A search through crystals that contain aluminium for a wanted value of estimated Vickers hardness

Among 13 crystals that contain aluminium, one with an estimated Vickers hardness of 12.1 GPa, within 0.3 GPa, is to be found. Candidates are calculated one by one with r2SCAN in the unnamed plane-wave code. Earlier calculations give the volume per atom of each candidate, listed in the table below.

```
candidate,volume per atom (Å³)
AlIn2Sb3 (Imm2),33.126
AlGa2Sb3 (C222_1),29.055
Al4SbAs2P (P-42m),23.790
Al5GaAs6 (P31m),22.870
AlGaIn2P4 (Pm),22.923
Al5InAs6 (Pmm2),23.704
AlInP2 (Cm),22.951
Al2GaAs2P (P3m1),22.030
Al3GaIn2N6 (P31m),12.199
Al4AsP3 (Amm2),21.111
Al2GaIn3N6 (P31m),13.093
AlGa3P4 (P-4m2),20.336
Al5Ga3Sb4As4 (Cm),26.557
```

Earlier calculations on crystals that contain aluminium show that the estimated Vickers hardness mostly decreases as the volume per atom increases. This rule, which we apply only to crystals that contain aluminium, guides the choice.

1. The first candidate is Al2GaAs2P, and its estimated Vickers hardness comes out as 7.3 GPa.
2. The value falls short, which points to a crystal with a smaller volume per atom. For Al3GaIn2N6 (volume per atom 12.199 Å³) the calculation yields 14.2 GPa.
3. From a straight line through the last two results we estimate a volume per atom of 15.191 Å³. The nearest candidate left is Al2GaIn3N6, with 13.093 Å³, giving 11.9 GPa.

Since this crystal meets the target, the search is finished after three runs.